Search among crystals that contain tellurium for a target elastic constant C33

MACE-MPA-0 calculations in MACE 0.3.16 are run one candidate at a time to find which of 11 crystals that contain tellurium has an elastic constant C33 of 68.2 GPa, within 2.0 GPa. The table below lists the volume per atom of each candidate, taken from earlier calculations.

```
candidate          volume per atom (Å³)
GdTlTeSe (R3m)                    33.17
Mg2Zn2TeSe3 (R3m)                 27.15
Zn5TeSe2S2 (R3m)                  23.44
AuSbTe2 (R3m)                     29.01
TiWTe8 (P422)                     29.12
Zn5Te2SeS2 (R3m)                  24.71
Zn3TeSeS (P3m1)                   24.48
CsTe2Se6 (R-3m)                   36.04
Ga2TeS (R-3m)                     22.55
AgInTe2 (P-4m2)                   35.08
MgSnPbTe3 (P3m1)                  31.72
```

The choice is guided by earlier results for crystals that contain tellurium: those with a larger volume per atom mostly have a lower elastic constant C33.

AuSbTe2 is the first candidate. Its elastic constant C33 is 25.8 GPa. Zn5TeSe2S2 follows, as its volume per atom of 23.44 Å³ is smaller and the last result was too low. The result is 108.2 GPa. The last two results, joined by a straight line, suggest a volume per atom near 26.14 Å³. Next is Mg2Zn2TeSe3 (27.15 Å³), the closest remaining, with 88.9 GPa. Across three runs, the search did not find the wanted crystal. Going by the results and the guiding rule, its volume per atom ought to be between 27.15 Å³ and 29.01 Å³. None of the untried candidates is in that range. The closest result came from Mg2Zn2TeSe3, at 88.9 GPa.